Finding the biaxial strain in the (0001) plane that gives LaCl3 (P6_3/m) a desired band gap

The aim here is to find the biaxial strain in the (0001) plane at which LaCl3 (P6_3/m) has a band gap of 5.192 eV to within 0.007 eV. We address this with r2SCAN in Quantum ESPRESSO 7.5. The crystal structures had been relaxed with PBEsol before these calculations. Runs are available at -2.4, -1.6, -0.8 and 0 % and at no other settings.

The first run, at -0.8 %, gives 5.142 eV.

This is too low. We needed a second point to see which direction helps and chose 0 %, which gives 5.094 eV.

From a straight line through the last pair of results, the target should be reached near -1.63 %. The nearest setting available to us is -1.6 %, and it yields 5.189 eV.

The result falls within the tolerance, so this setting is the one we keep.